Among 12 films with (11-20) faces, we look for one with an ionisation energy of 5.025 eV within 0.090 eV. The ionisation energy is calculated for one candidate at a time with r2SCAN in the unnamed code. Before these calculations, the structures were relaxed with LDA. The table below gives the band gap of each candidate. All values come from earlier calculations.

| candidate | crystal structure | film | band gap (eV) |
|---|---|---|---|
| SiGe3(11-20) | R3m | 7.9 Å, H-capped | 1.4 |
| Ga5AsP2N2(11-20) | R3m | 5.4 Å | 1.0 |
| MgSnN2(11-20) | R3m | 10.1 Å | 0.5 |
| In4As3N(11-20) | R3m | 10.2 Å | 0.6 |
| Al2InBSb4(11-20) | R3m | 4.2 Å | 1.5 |
| MgSiO3(11-20) | R-3 | 4.7 Å | 4.6 |
| Hg2AsI(11-20) | R3m | 6.7 Å | 1.9 |
| Si3Ge3Sn2C2(11-20) | R3m | 3.7 Å | 0.3 |
| In2S3(11-20) | R-3 | 9.7 Å | 1.7 |
| Ga2AsP(11-20) | R3m | 7.8 Å | 1.3 |
| MgSnTeS(11-20) | R3m | 14.2 Å | 1.2 |
| Zr2SN2(11-20) | P6_3/mmc | 5.4 Å | 1.7 |

Earlier results for films with (11-20) faces show that those with a larger band gap mostly have a higher ionisation energy. This guides the choice among the candidates.

The first candidate is Zr2SN2(11-20), with an ionisation energy of 6.441 eV.

Too high a result calls for a smaller band gap. The candidate Si3Ge3Sn2C2(11-20), at 0.3 eV, gives 4.704 eV.

A straight line through the last two results puts the target at a band gap of about 0.6 eV. Of the remaining candidates, In4As3N(11-20) comes nearest, with 0.6 eV. It gives 5.108 eV.

This crystal is the one that was sought. Its value matches the target of 5.025 eV within the tolerance.